At which strain along [100] under uniaxial stress does the volume per atom of ZnSnAsP (I2_12_12_1) come to 24.08 Å³, within 0.02 Å³? We settle this by calculations with r2SCAN in VASP. Calculations are available only at the following settings: 0, +1.2, +2.4 and +3.6 %.

The first run, at 0 %, gives 23.88 Å³. With the result too low, we can rely on a simple physical fact: stretching a crystal usually gives it more volume. The setting that this suggests next is +2.4 %, and it gives 24.09 Å³. Since this agrees with 24.08 Å³ within the tolerance, the search is complete after two runs.